The goal is to find, among 12 films with (001) faces, a crystal with a net spin moment per atom of 2.373 μB. A deviation of 0.080 μB is accepted. The net spin moment per atom of each candidate is computed separately with PBE in GPAW.

The density of states near the Fermi level of each candidate is known from earlier calculations. The values are listed below.

```json
[
  {"candidate": "Fe3Ni2(001)", "crystal structure": "Immm", "film": "6.7 Å", "DOS within 0.2 eV of the Fermi level (states/eV per atom)": 1.0},
  {"candidate": "Fe2CuAuP2(001)", "crystal structure": "–", "film": "8 Å, P at the surface", "DOS within 0.2 eV of the Fermi level (states/eV per atom)": 1.1},
  {"candidate": "Co3Ir2(001)", "crystal structure": "Immm", "film": "12.9 Å", "DOS within 0.2 eV of the Fermi level (states/eV per atom)": 1.4},
  {"candidate": "MnSi(001)", "crystal structure": "P2_13", "film": "6.8 Å", "DOS within 0.2 eV of the Fermi level (states/eV per atom)": 0.6},
  {"candidate": "Cr3Fe2B5(001)", "crystal structure": "–", "film": "7 Å, Fe at the surface", "DOS within 0.2 eV of the Fermi level (states/eV per atom)": 0.7},
  {"candidate": "Fe(001)", "crystal structure": "bcc", "film": "18.5 Å", "DOS within 0.2 eV of the Fermi level (states/eV per atom)": 1.1},
  {"candidate": "Al3CoPt4(001)", "crystal structure": "–", "film": "10 Å, Co at the surface", "DOS within 0.2 eV of the Fermi level (states/eV per atom)": 0.6},
  {"candidate": "Fe2CoRh(001)", "crystal structure": "Cmcm", "film": "8.3 Å", "DOS within 0.2 eV of the Fermi level (states/eV per atom)": 0.8},
  {"candidate": "Fe4Ni(001)", "crystal structure": "–", "film": "7 Å, Fe at the surface", "DOS within 0.2 eV of the Fermi level (states/eV per atom)": 1.3},
  {"candidate": "Sc2TiN3(001)", "crystal structure": "–", "film": "14 Å, Ti at the surface", "DOS within 0.2 eV of the Fermi level (states/eV per atom)": 0.3},
  {"candidate": "LaMnSi2(001)", "crystal structure": "Cmcm", "film": "4.0 Å", "DOS within 0.2 eV of the Fermi level (states/eV per atom)": 0.6},
  {"candidate": "CrTe(001)", "crystal structure": "rock salt", "film": "17.2 Å", "DOS within 0.2 eV of the Fermi level (states/eV per atom)": 0.5}
]
```

Earlier results indicate a rule for films with (001) faces. Those with a higher density of states near the Fermi level mostly show a larger net spin moment per atom. The search relies on this rule.

The search begins with Sc2TiN3(001), which gives a net spin moment per atom of 0.000 μB.

The result falls short of the target. So we choose Fe4Ni(001), whose density of states near the Fermi level is higher at 1.3 states/eV per atom. Its result is 2.390 μB.

This crystal fulfils the target of 2.373 μB. The search is complete.